Hf2Se3S (single layer): the strain along a shortest lattice vector under uniaxial stress for a given band gap

Wanted is the strain along a shortest lattice vector under uniaxial stress at which the band gap of Hf2Se3S (single layer) comes to 0.417 eV, give or take 0.010 eV. The answer comes from calculations with revTPSS in VASP 6.6.1. The crystal structures used here were relaxed beforehand with PBEsol. Results can be obtained at -1.6, -0.8, 0, +0.8 and +1.6 % only.

The first run, at 0 %, gives 0.564 eV. This is too high. One run does not show which way to go, so a second run follows at +1.6 %. It gives 0.630 eV.

The direction was wrong, so the next run is at -1.6 %, on the other side. It gives 0.414 eV. This is within the tolerance of the target. The search ends with three runs in total. For exactly 0.417 eV, interpolation between the runs gives about -1.568 %.